Out of 13 zinc-doped crystals, the search looks for one with a maximum gap near the Fermi level of 6.13 eV ± 0.20 eV. Each candidate is calculated in turn with r2SCAN in the unnamed plane-wave code. Each candidate's change in volume per atom has already been calculated. The values are given in the table below.

| candidate | crystal structure | defect | change in volume (%) |
|---|---|---|---|
| CdSe | wurtzite | Zn-doped, cell of 36 atoms | −1.3 |
| GaIn3AsP3 | Cm | Zn-doped, cell of 32 atoms | −1.7 |
| MgF2 | P4_2/mnm | Zn-doped, cell of 24 atoms | 0.8 |
| Al4Bi2O9 | Pbam | Zn-doped, cell of 30 atoms | 2.1 |
| GaInAs2 | P3m1 | Zn-doped, cell of 32 atoms | −1.8 |
| Sc2GaInO6 | R3 | Zn-doped, cell of 40 atoms | 0.6 |
| GeTe | R3m | Zn-doped, cell of 32 atoms | 0.8 |
| YAlO3 | Pnma | Zn-doped, cell of 40 atoms | 1.7 |
| Li2S | antifluorite | Zn-doped, cell of 48 atoms | 1.5 |
| ScAl2GaN4 | Pm | Zn-doped, cell of 32 atoms | 0.3 |
| AlGa3As2P2 | Cm | Zn-doped, cell of 32 atoms | −0.3 |
| MgGa2O4 | Imma | Zn-doped, cell of 56 atoms | 0.5 |
| SiO2 | P4_2/mnm | Zn-doped, cell of 24 atoms | 3.9 |

For zinc-doped crystals, earlier results indicate that change in volume per atom and maximum gap near the Fermi level mostly rise together. Candidates with a larger change in volume per atom are therefore expected to have a larger maximum gap near the Fermi level.

Calculated first, Zn-doped GaIn3AsP3 has a maximum gap near the Fermi level of 0.91 eV. Too low, so the search moves to a larger change in volume per atom. Zn-doped Al4Bi2O9, with 2.1 %, gives 3.17 eV. This result is too low. A crystal with a larger change in volume per atom is therefore next. This is Zn-doped SiO2, with a change in volume per atom of 3.9 %. It gives 6.23 eV. This value lies within the tolerance, which identifies the crystal sought. The search stops after three runs.